Pressure needed for a chosen lattice parameter a in Sr6TeCN2 (P4/mmm)

We looked for the pressure at which the lattice parameter a of Sr6TeCN2 (P4/mmm) comes to 4.9156 Å, allowing a tolerance of 0.0090 Å. Each run used PET-OMAD-S in UPET. Calculations are available only at the following settings: 0, 1.5, 3 and 6 GPa.

The first run, at 6 GPa, gives 4.8143 Å. The value so far is too low. Since pressure usually shortens the lattice parameters, the next setting to try is 3 GPa, which gives 4.8928 Å. A straight line through the last two runs reaches the target at about 2.1 GPa. The nearest available setting is 1.5 GPa, which gives 4.9379 Å. The search ends without a match. Settings 1.5 GPa and 3 GPa sit next to each other and bracket the target of 4.9156 Å, yet both miss it by more than the tolerance. Of the two, 1.5 GPa comes closest at 4.9379 Å, and linear interpolation puts the target at roughly 2.2 GPa.